This section determines the biaxial strain in the (100) plane that gives TiTaSi4 (P2_1/m) a volume per atom of 14.93 Å³, within 0.01 Å³, from PBE calculations in CP2K 2026.2. The available settings are limited to -0.5, 0, +0.5 and +1 %.

We start at -0.5 % and obtain 14.69 Å³. We know that stretching a crystal usually gives it more volume. As the present value is too low, the search continues with 0 % and obtains 14.77 Å³. The last two runs define a straight line that meets the target at about +1.00 %. We therefore calculate at +1 %, the nearest option, which gives 14.93 Å³. This satisfies the tolerance, and the search concludes.